It is to be determined at which biaxial strain in its plane the ionisation energy of MoTe2 (single layer) reaches 4.86 eV, within 0.01 eV. This is answered by calculations with PBE in GPAW. Calculations can be performed only at -1, -0.5, 0, +0.5 and +1 %.

The initial setting is +1 %, for which the calculation gives 4.93 eV. Because the first run was placed at the end of the available range and its value was too high, the search is restricted to the settings on one side. The next run uses 0 %, and 4.89 eV is obtained.

The direction of the last step was correct, but its size was too small. A further step to -0.5 % gives 4.86 eV. This result is accepted as within the tolerance, and the search is concluded.